The target is a mean nearest-neighbour distance of 2.163 Å ± 0.001 Å for TiNb2MoN4 (P-3m1). The required biaxial strain in the (0001) plane is found from PBEsol runs in VASP 6.6.1. The accessible settings are restricted to -1.5, -1, -0.5 and 0 %.

The first run, at 0 %, gives 2.176 Å. The result so far is too high. Given that stretching a crystal usually moves its atoms apart, -0.5 % is run next and yields 2.171 Å. Linear estimation puts the target at about -1.30 %. The nearest setting available is -1.5 %, giving 2.163 Å. This is within tolerance, and the search ends.